**What biaxial strain in its plane gives NbWTe4 (single layer) the density of states near the Fermi level we want?**

At which biaxial strain in its plane does the density of states near the Fermi level of NbWTe4 (single layer) reach 0.488 states/eV per atom, give or take 0.020 states/eV per atom? Calculations with LDA in Quantum ESPRESSO 7.5 can answer that. These calculations start from structures that had already been relaxed with another method, r2SCAN. The possible settings are -1, 0, +1 and +2 %. Runs at other values are not an option.

The first run, at 0 %, gives 0.382 states/eV per atom.

That is too low, and a single run does not show which way to go, so the next run is at +1 %. It gives 0.446 states/eV per atom.

The linear estimate from the last two runs is about +1.7 %. The nearest setting to that is +2 %, and the run there gives 0.534 states/eV per atom.

Neither +1 % nor +2 % works. These neighbouring settings give results on either side of the target of 0.488 states/eV per atom, but both fall outside the tolerance. The best we can do is +1 %, which gives 0.446 states/eV per atom, while a straight line between the two results crosses the target at about +1.5 %.